## Which of the crystals that contain germanium has the wanted maximum zone-centre phonon frequency without LO shift

This exercise looks for a maximum zone-centre phonon frequency without LO shift of 335.89 cm⁻¹, within 10.00 cm⁻¹, among 9 crystals that contain germanium. Candidates are run one after the other with PET-MAD-S 1.6 in UPET.

For each candidate the mean nearest-neighbour distance is already known from previous calculations, as shown below.

```
candidate    structure  mean nearest-neighbour distance (Å)
TiTaSi3Ge           C2                               2.5553
Ge9C                Cm                               2.2747
SiGe5             P3m1                               2.4288
Ge5Pb3              Cm                               2.5726
Pd3PtSi2Ge2         Pm                               2.4614
Hf4Si3Ge          P2/m                               2.7019
Si9Ge5             R3m                               2.3775
K2GeSnBr6           Pm                               2.7447
BeGeAs2           P3m1                               2.3186
```

Earlier results for crystals that contain germanium show that those with a larger mean nearest-neighbour distance mostly have a lower maximum zone-centre phonon frequency without LO shift. This guides the choice of the next candidate. Starting with Si9Ge5, we get 491.71 cm⁻¹. The value is too high. Ge5Pb3, with a larger mean nearest-neighbour distance of 2.5726 Å, comes next and gives 242.82 cm⁻¹. Drawing a straight line through the last two results gives a mean nearest-neighbour distance of about 2.4996 Å for the target. Next, then, is Pd3PtSi2Ge2 (2.4614 Å), with 337.97 cm⁻¹. This crystal is the one that was looked for, and the search ends.